We searched for the share of Al replaced by Ga that brought the density of Al2AsP (Pmc2_1) to 4.22 g/cm³, within 0.08 g/cm³, using LDA calculations performed with GPAW. The grid of settings comprised 0, 25, 50, 75 and 100 % only.

Starting at 75 %, we obtained 4.39 g/cm³. The result exceeded the target. With only one point available, the direction of change was unknown, and a further run at 50 % gave 3.97 g/cm³. Between 50 % and 75 %, two adjacent settings, the results enclosed the target of 4.22 g/cm³, but neither came within the tolerance. The closer of the two was 75 %, which gave 4.39 g/cm³. By linear interpolation, the target would be reached at about 65 %.